# Finding the share of In replaced by Al that gives In2AsP (Cm) the wanted mean nearest-neighbour distance

This entry tracks the search for the share of In replaced by Al that brings the mean nearest-neighbour distance of In2AsP (Cm) to 2.4354 Å, within 0.0080 Å, using PBE calculations in VASP. The available runs cover 0, 25, 62.5, 75 and 100 %, and nothing in between or beyond.

At 62.5 %, the first result is 2.4537 Å.

The target is lower than that, but one point isn't enough to know which way to go. A run at 75 % gives 2.4336 Å.

This is close enough to the target of 2.4354 Å, and the search ends after two runs.